For AlF3 (ReO3 type), the biaxial strain in the (111) plane giving a band gap of 12.565 eV within 0.010 eV is located by calculations with G0W0@PBEsol in VASP. The calculations used structures previously relaxed with PBEsol. Runs can be performed at -0.75, 0, +0.75 and +1.5 %, and at no other setting.

The first run, at 0 %, gives 12.508 eV.

The result falls short of the target. To establish the direction, a second run is made at -0.75 %. It gives 12.565 eV. This meets the target within the tolerance. In total, two runs were needed.